We want the mean nearest-neighbour distance of Zr2Hf2SeS7 (Cm) to come to 2.527 Å, within 0.002 Å, by changing the pressure. Calculations with SG4 in VASP 6.6.1 show when it does. The choice is limited to 0, 2, 4 and 8 GPa, the only settings at which runs can be made.

The first run, at 4 GPa, gives 2.516 Å.

Because pressure usually brings the atoms closer together, a value that is too low points to 2 GPa. That run gives 2.526 Å.

This is within the tolerance, so the search stops here.